Finding a chosen band gap among crystals that contain potassium

Goal: among 15 crystals that contain potassium, find one with a band gap of 2.938 eV (tolerance 0.200 eV). Each candidate is calculated separately in CP2K at the LDA level. Geometries come from an earlier relaxation with r2SCAN. Known mean atomic masses of the candidates:

| candidate | mean atomic mass (u) |
|---|---|
| KCdCO3F (P-6m2) | 32.9 |
| K2GeSnCl6 (Pm) | 48.2 |
| CsK2NaCl4 (Amm2) | 47.0 |
| K3SeO4F (I4/mcm) | 31.0 |
| KLaAs (Imm2) | 84.3 |
| K2SnI6 (Fm-3m) | 106.5 |
| K2ZrO3 (Pnma) | 36.2 |
| KLaTiO4 (P4/nmm) | 41.4 |
| KCSN (Pbcm) | 24.3 |
| KNi2Se2 (I4/mmm) | 62.9 |
| Cs3K2AgSb2 (R-3m) | 103.5 |
| K4Na4I3ClO2 (Amm2) | 49.8 |
| KMgF3 (cubic perovskite) | 24.1 |
| K2SnCl6 (P4/mnc) | 45.5 |
| KCd4As3 (R-3m) | 89.2 |

Earlier results for crystals that contain potassium show that those with a higher mean atomic mass mostly have a smaller band gap. This guides the choice. First candidate: CsK2NaCl4, with a band gap of 3.433 eV. Since the value is too high, a crystal with a higher mean atomic mass is chosen next. This is K4Na4I3ClO2, with 49.8 u, and it gives 1.199 eV. The result lies below the target. The next candidate therefore has a lower mean atomic mass: K2GeSnCl6, at 48.2 u, which gives 3.006 eV. Close enough to 2.938 eV, so this crystal is the answer. Stopped after three runs.